Question: which of these 9 crystals that contain vanadium reaches a shear modulus of 87.61 GPa, within 6.00 GPa? We answer it with PBEsol in the unnamed plane-wave code, one candidate per run.

Here is the formation energy for each candidate, taken from earlier calculations.

```
candidate,structure,formation energy (eV/atom)
VAl2Mo5,P-4m2,-0.25
Nb5VNi2,P-4m2,-0.07
TaVCN,P-6m2,-0.76
TaNb3V2C6,C2/m,-0.57
ZrVC,R3m,-0.48
Mg2VO3,Immm,-2.39
ZrV2,cubic Laves,0.04
TaV3C4,Pm-3m,-0.52
HfVSiC,P4/mmm,0.15
```

This rule holds for crystals that contain vanadium in earlier results: if the formation energy is higher, the shear modulus is mostly lower. It guides the search.

1. The first candidate is VAl2Mo5. The calculation gives 127.28 GPa.
2. This is too high. So we pick a crystal with a higher formation energy: HfVSiC, with 0.15 eV/atom. It gives 84.86 GPa.

This is the crystal we were looking for.